Crystals of four elements: screening for a target Young's modulus

We search 12 crystals of four elements for one with a Young's modulus of 41.2 GPa, within 8.0 GPa, and calculate the Young's modulus with MACE-MPA-0 in MACE for one candidate at a time. For each candidate, the volume per atom is already known from earlier calculations:

```
candidate            volume per atom (Å³)
V3Ge2Sn2C3 (P3m1)                   16.46
Rb3KSeS4 (R3m)                      35.13
Sc2AlGaO6 (P-6m2)                   10.99
GaInCu2O4 (P-6m2)                   12.95
Ta2WSi4Ge2 (C2)                     14.56
KTlAg6Se4 (Cm)                      25.06
ScTaGa2Pd2 (Pmc2_1)                 16.67
TaNbCN (P-6)                        11.82
TaNbV2Ni12 (Fmm2)                   11.87
ScAlIn2O6 (P-6m2)                   12.27
Fe6Ni2AsP3 (Pm)                     11.26
Mg2HgTe2Se (I-4m2)                  32.92
```

Earlier results for crystals of four elements show that those with a larger volume per atom mostly have a lower Young's modulus, and this guides the choice.

Our first calculation, for TaNbV2Ni12, yields a Young's modulus of 225.0 GPa. The result is too high, so we move to a crystal with a larger volume per atom: Mg2HgTe2Se, with 32.92 Å³. It gives 38.0 GPa. This crystal is the one the search looks for, so it ends here.